# Solving for the number of layers at which MoTe2 (P6_3/mmc) reaches a target ionisation energy

The question is at which number of layers the ionisation energy of MoTe2 (P6_3/mmc) reaches 4.958 eV. A tolerance of 0.007 eV is allowed. Calculations with rev-vdW-DF2 in VASP answer it. The available settings are 1, 2, 3 and 4 layers. No others can be used.

A run at 2 layers comes first. It returns 5.027 eV. The value is too high. With one run, the direction is unclear. We add a run at 1 layer, with result 5.095 eV.

This moved away from the target. We turn around and try 4 layers. The value is 4.960 eV. This is within the tolerance. The search ends.